## Finding the biaxial strain in the (001) plane at which BaTiO3 (cubic perovskite) attains a chosen in-plane stress

Using rigid-ion Morse in LAMMPS, I searched for the biaxial strain in the (001) plane at which the calculated in-plane stress of BaTiO3 (cubic perovskite) equals -3.690 GPa to within 0.300 GPa. Calculations can be carried out only at the following settings: -1.6, -0.8, +0.8 and +1.6 %.

I began at +1.6 % and obtained 3.095 GPa. It is known that more stretching needs more tensile stress. As my value so far was too high, I moved to +0.8 %, where the calculation gave 1.601 GPa. A straight line through the last two runs reaches the target at about -2.03 %. The nearest available setting is -1.6 %, which gave -3.601 GPa. This lies within the tolerance around the target of -3.690 GPa, so I ended the search after three runs.

The complete sequence of runs described above is listed in the following table.

| strain (%) | in-plane stress (GPa) |
|---|---|
| 1.6 | 3.095 |
| 0.8 | 1.601 |
| -1.6 | -3.601 |